At what biaxial strain in the (0001) plane does VAl (WC type) reach a Fermi velocity of 3.49 ×10⁵ m/s, within 0.01 ×10⁵ m/s? I worked it out with PBEsol calculations in GPAW. Keep in mind that I can only compute at -0.75, 0, +0.75 and +1.5 %.

At −0.75 % the first calculation gives 3.58 ×10⁵ m/s. With the first run placed at one end of the range of settings and its result too high, all remaining candidates lie on a single side. Among them, +0.75 % comes next, and it gives 3.52 ×10⁵ m/s. From a linear estimate on the last two runs, the target should be at about +1.50 %. I went with +1.5 %, the nearest option, and it gives 3.49 ×10⁵ m/s. This is close enough to 3.49 ×10⁵ m/s, so no further runs were needed.